### Searching crystals of space group Cm for a chosen mean nearest-neighbour distance

The question was which of 9 crystals of space group Cm had a mean nearest-neighbour distance of 2.48 Å, within 0.03 Å. We calculated the mean nearest-neighbour distance one candidate at a time, with MACE-MPA-0 in MACE.

What we knew going in was the mean atomic mass of each candidate, shown below.

```
candidate	mean atomic mass (u)
ScTa2InO8	54.1
Ga4SbAs5	77.5
Sc2SiGeO7	27.5
Y2SiGeO7	35.5
LiCNO	12.2
La2SiGeO7	44.6
Al3SbAsP	51.4
Ta3Nb4VN8	67.3
NiRh2Te4	110.7
```

Among crystals of space group Cm, earlier results showed a higher mean atomic mass mostly going with a larger mean nearest-neighbour distance, and that guided which candidate we picked. The first candidate was NiRh2Te4, and its mean nearest-neighbour distance came out as 2.65 Å. With the result above the target, we chose Ga4SbAs5, which had a lower mean atomic mass at 77.5 u, and got 2.52 Å. We drew a straight line through the last two points, which hit the target at a mean atomic mass of about 67.3 u. The closest remaining candidate was Ta3Nb4VN8 (67.3 u), and it came out at 2.19 Å. The search came up empty. What we had computed, together with the rule behind the search, put the wanted mean atomic mass between 67.3 u and 77.5 u. When we went through the candidates not yet tried, none of them had a mean atomic mass in that interval. Our closest result was 2.52 Å, for Ga4SbAs5.